Work function of CoNiSi2 (Pmc2_1) as a function of thickness of a film with (010) faces

The thickness of a film with (010) faces giving CoNiSi2 (Pmc2_1) a work function of 4.266 eV (within 0.005 eV) is sought. Each run uses PBEsol in VASP 6.6.1. Runs are available only at 5.7, 11.5, 17.2 and 23 Å.

Initial setting 5.7 Å, result 4.395 eV. Result of the first run is above the target. That run already sat at the limit of the range, so the search can only move one way. 11.5 Å gives 4.268 eV. This is within the tolerance around the target of 4.266 eV, so the search ends here after two runs.